This search concerns Cd2SeS (P-4m2): which biaxial strain in the (001) plane gives a band gap of 1.254 eV, within 0.010 eV? Each run is an r2SCAN calculation in GPAW. These calculations start from structures that had already been relaxed with PBEsol. The settings available for the runs are 0, +1.5, +3 and +4.5 %, and no others.

The search opens with a run at +1.5 %, which gives 1.206 eV.
Too low so far. To learn which way to move, we add a run at +4.5 %, which gives 1.057 eV.
A straight line through the last two runs reaches the target at about +0.5 %. The nearest available setting is 0 %, which gives 1.249 eV.
The result matches the target within the tolerance, so we stop here.